**Finding a crystal with a given transverse speed of sound among crystals of space group Cm**

Here it is shown how one of 11 crystals of space group Cm can be found with a transverse speed of sound within 0.05 km/s of 2.56 km/s. Each calculation is made with PET-OMat-S in UPET and covers a single candidate.

The mean nearest-neighbour distance of each candidate is known from earlier calculations and is listed in the following table.

| candidate | mean nearest-neighbour distance (Å) |
|---|---|
| ZrSi5Ge4C2 | 2.1412 |
| Si5Ge5SnC | 2.2677 |
| CdAg2PbTeS3 | 2.5911 |
| Al2GaInSb4 | 2.7114 |
| GeSn3C2 | 2.2963 |
| W3Mo2N5 | 2.1683 |
| AlGaIn4As3P3 | 2.5064 |
| AlIn2N3 | 2.0175 |
| GaIn2AsP2 | 2.4993 |
| Nb4VC2N3 | 2.1440 |
| TaNb3AsP3 | 2.5494 |

For crystals of space group Cm, the mean nearest-neighbour distance and the transverse speed of sound have mostly moved in opposite directions in earlier results: a larger mean nearest-neighbour distance went with a lower transverse speed of sound. The next candidate is chosen on this basis.

To begin with, the transverse speed of sound of CdAg2PbTeS3 is calculated. It is 1.48 km/s. A smaller mean nearest-neighbour distance should bring the value up, so Si5Ge5SnC is chosen, with 2.2677 Å. Its result is 3.51 km/s. A linear estimate from the last two results gives a mean nearest-neighbour distance of about 2.4190 Å for the target. Among those left, GaIn2AsP2 is nearest with 2.4993 Å. It gives 2.61 km/s. Since the result is close enough to the target, 2.56 km/s, this crystal is taken as the answer.